# Finding the pressure that gives Ni2SiGe (Heusler) a chosen minimum optical phonon frequency

The task is to find the pressure at which Ni2SiGe (Heusler) has a minimum optical phonon frequency of 136.84 cm⁻¹, give or take 1.00 cm⁻¹. We use PBEsol in VASP and try one setting after another. Only 0, 4, 8 and 12 GPa are available as settings for the runs, and any answer must be chosen from among them.

To get started, we calculate at 0 GPa and obtain 125.53 cm⁻¹.

Since the first run sat at the edge of the available settings and its value was too low, all remaining candidates lie on one side. Of these, 8 GPa comes next, and it gives 145.48 cm⁻¹.

A linear estimate from the last two runs points to roughly 4.5 GPa. The nearest setting we can use is 4 GPa, which gives 136.24 cm⁻¹.

This is close enough to 136.84 cm⁻¹ to count as a match, so no further runs are needed. In total we made three runs.

It helps to see the runs side by side, so the table that follows collects them in the order we ran them.

| pressure (GPa) | min. optical phonon at Γ (cm⁻¹) |
|---|---|
| 0 | 125.53 |
| 8 | 145.48 |
| 4 | 136.24 |